For Ge7SnSe6S2 (Pm), the biaxial strain in the (001) plane is sought at which the effective hole mass comes to 0.49 mₑ, with a tolerance of 0.01 mₑ. Each run is a PBEsol calculation in GPAW 26.7.0. Before these calculations, all structures were relaxed with rev-vdW-DF2. Calculations are available only at -0.8, 0, +0.8 and +1.6 %.

A first calculation at +1.6 % yields 0.59 mₑ. A value that is too high at the extreme setting of the range leaves only one direction open. The search continued with +0.8 % and obtained 0.53 mₑ. A straight line through the previous two results crosses the target at about +0.27 %. Taking the nearest available setting, 0 %, yields 0.49 mₑ. At 0 %, the value is 0.49 mₑ, within the tolerance of the target. This completes the search after three runs.